At which pressure does the Grüneisen parameter of NbAlRu2 (Heusler) reach 1.719, within 0.006? I answer this question with calculations using PBEsol in VASP 6.6.1. Calculations are available only at the following settings: 0, 3, 6, 9 and 12 GPa.

A first calculation at 0 GPa yields 1.748. I began at one end of the range of settings, and the result there was too high. All remaining candidates lie on the opposite side, so the second run uses 6 GPa. It gives 1.686.

The straight line through the previous two results meets the target near 2.8 GPa. I chose 3 GPa as the closest setting and obtained 1.716. The result falls within the tolerance, and three runs were enough to reach it.